**Screening films that contain potassium for a target ionisation energy**

Which of 11 films that contain potassium has an ionisation energy of 3.0 eV, within 0.2 eV? The ionisation energy is calculated with HSE06 in VASP 6.6.1, one candidate at a time. All crystal structures had first been relaxed with PBE.

The table lists the band gap of every candidate, taken from earlier calculations.

| candidate | crystal structure | film | band gap (eV) |
|---|---|---|---|
| K2SiBrF5(110) | – | 12 Å, Br at the surface | 2.773 |
| KF(001) | – | 8 Å, K at the surface | 6.653 |
| K6BrCl5(110) | P2/m | 7.9 Å | 4.524 |
| K2PdAs2(100) | Cmcm | 6.6 Å | 1.335 |
| KCl(110) | rock salt | 6.8 Å | 5.264 |
| Rb2KF3(001) | – | 8 Å, Rb at the surface | 6.073 |
| K3P(0001) | P6_3/mmc | 15.2 Å | 0.729 |
| K2HCl(11-20) | R-3m | 8.6 Å | 3.767 |
| KCdCl3(010) | Pnma | 8.1 Å | 5.070 |
| K4NaCl5(100) | C2/m | 6.4 Å | 4.142 |
| KScBr4(010) | Cmmm | 5.3 Å | 4.053 |

Among films that contain potassium, a larger band gap has mostly gone with a higher ionisation energy in earlier results, and the choice follows this.

The search starts with KCdCl3(010), which gives 8.1 eV. Too high. Next comes K3P(0001), with a smaller band gap of 0.729 eV, giving 2.4 eV. The last two results, on a straight line, call for a band gap near 1.186 eV. K2PdAs2(100) comes closest with 1.335 eV and gives 2.5 eV. Joining the last two results by a straight line points to a band gap of about 4.365 eV. Among the rest, K6BrCl5(110), at 4.524 eV, is closest. Its result is 6.3 eV. Above the target. A smaller band gap is tried with K2SiBrF5(110) (2.773 eV), which gives 4.8 eV. Outcome: no match. The results and the search rule set a window for band gap from 1.335 eV to 2.773 eV. No untried candidate lies in the window. The closest result was 2.5 eV, for K2PdAs2(100).